**Locating the biaxial strain in the (001) plane at which Al3In3Sb5As (Pmm2) attains a target mean nearest-neighbour distance**

Calculations with MACE-MPA-0+D3(BJ), performed in MACE, are used to determine the biaxial strain in the (001) plane at which the mean nearest-neighbour distance of Al3In3Sb5As (Pmm2) equals 2.6671 Å to within 0.0010 Å. Calculations are available only at the following settings: -1, 0, +1 and +2 %.

A first calculation is made at 0 % and returns 2.6611 Å.

The result up to this point is too low. Given that stretching a crystal usually moves its atoms apart, the setting +1 % is examined next. It gives 2.6677 Å.

This value satisfies the tolerance, and the search therefore ends.

Interpolated between the runs, the setting that gives exactly 2.6671 Å lies near +0.91 %.